The task is to find the thickness of a film with (10-10) faces at which the work function of Al3NiCu2 (P-3m1) reaches 4.449 eV, within 0.020 eV. Each run is an optB86b-vdW calculation in VASP. These calculations start from structures relaxed with another method, PBEsol. Runs are available only at the following settings: 3.6, 7.1, 10.7 and 14.3 Å.

Starting at 14.3 Å, the run returns 4.655 eV.

With the first run at an end of the range and its value too high, only one direction is left to explore. The workflow continues with 10.7 Å: 4.609 eV.

The last step was in the right direction but short of the target. The run at 7.1 Å yields 4.443 eV.

The run at 7.1 Å, with 4.443 eV, meets the target of 4.449 eV. In total the search needed three runs.